## Tuning the strain normal to the plane of Si2SnO6 (C2/c) by biaxial strain in the (100) plane

Target: a strain normal to the plane of −0.694 % for Si2SnO6 (C2/c), to within 0.070 %. Variable: biaxial strain in the (100) plane. Calculations: rigid-ion Morse, LAMMPS 22 Jul 2025. Calculations are available only at -1, -0.5, +0.5 and +1 %.

The first run, at +0.5 %, gives −0.351 %. The result is too high. The next setting, +1 %, was taken on the side indicated by the fact that a crystal that is stretched in a plane usually gets thinner across it. It gave −0.688 %. This meets the target within the tolerance. No further runs were made.